Search over pressure for a target Fermi velocity of CoPd (R-3m)

Which pressure gives CoPd (R-3m) a Fermi velocity of 3.611 ×10⁵ m/s, to within 0.005 ×10⁵ m/s? This is determined by calculations with PBEsol in Quantum ESPRESSO. Calculations are limited to 0, 1.5, 3, 4.5 and 6 GPa.

The search begins at 6 GPa, which gives 3.683 ×10⁵ m/s. Too high at the extreme setting, so the next run moves inward. At 4.5 GPa the result is 3.667 ×10⁵ m/s.

From the last two runs, a linear estimate gives roughly −0.7 GPa. The closest setting that can be used is 0 GPa. It yields 3.584 ×10⁵ m/s. The last two results, joined by a straight line, reach the target at about 1.5 GPa. At 1.5 GPa, the nearest available setting, the result is 3.613 ×10⁵ m/s. At 1.5 GPa, the result is 3.613 ×10⁵ m/s, which meets the target of 3.611 ×10⁵ m/s. This took four runs.